The task was to find, by calculation with LDA in VASP, the biaxial strain in the (0001) plane at which ZrHf2Nb3N6 (P3m1) has a mean nearest-neighbour distance of 2.215 Å within 0.001 Å. I should say that runs are possible at -1, 0, +1 and +2 % and at nothing in between.

Starting at 0 %, the result was 2.200 Å. Up to now the value is too low. It is known that stretching a crystal usually moves its atoms apart. Following that, the search moves on to +1 %, where the result is 2.207 Å. Going by a straight line through the last two points, the target should be reached near +2.1 %. The nearest available setting, +2 %, gave 2.215 Å. That meets the target within the tolerance, so there was no need to go further. In all, the search used three runs.